# Selection of a crystal from films with (11-20) faces that contain phosphorus by its electron affinity

Using HSE06 in VASP, we compute the electron affinity of 10 films with (11-20) faces that contain phosphorus one by one until a candidate reaches 4.222 eV within 0.030 eV. Before computing these values, we optimize the structures with PBEsol. Earlier calculations give the following values of band gap for the candidates.

| candidate | crystal structure | film | band gap (eV) |
|---|---|---|---|
| AlGaInP3(11-20) | P3m1 | 4.0 Å | 2.71 |
| Cd2PCl(11-20) | P3m1 | 6.5 Å | 1.98 |
| AlBP2(11-20) | R3m | 5.3 Å | 1.07 |
| In3As2P(11-20) | P3m1 | 6.4 Å | 1.01 |
| Cd2Si2AsP3(11-20) | – | 8 Å, As at the surface | 1.08 |
| AlInSbP(11-20) | P3m1 | 8.5 Å | 2.01 |
| Zn7Al7Sb2P5S7(11-20) | – | 13 Å, Sb at the surface | 2.25 |
| AlInP2(11-20) | P3m1 | 6.0 Å | 1.82 |
| MgZnPI(11-20) | P3m1 | 8.5 Å | 2.50 |
| Cd2Si2SbP3(11-20) | – | 8 Å, Sb at the surface | 0.96 |

The choice of candidates follows a trend seen in earlier results for films with (11-20) faces that contain phosphorus. In these, a larger band gap usually comes with a smaller electron affinity. We start with Cd2Si2AsP3(11-20) and obtain an electron affinity of 4.324 eV. A larger band gap should lower the result, so we calculate Cd2PCl(11-20), with 1.98 eV, and find 3.817 eV. To bring the value up, we move to AlInP2(11-20), which has a smaller band gap (1.82 eV). Its result is 4.206 eV. This makes it the crystal sought, and the search stops here.